This exercise finds the share of In replaced by Al giving ScInN2 (Cm) a lattice parameter a of 16.1013 Å, within 0.0500 Å. All runs are r2SCAN calculations in VASP 6.6.1. Only the settings 0, 33.3, 66.7 and 100 % are available for runs.

We start at 33.3 % and obtain 16.4385 Å. This is too high, and one run does not show which way to go. A second run at 100 % gives 15.7235 Å. A straight line through the last two runs reaches the target at about 65 %. The nearest available setting is 66.7 %, which gives 16.0788 Å. This falls within the tolerance. The search is complete after three runs.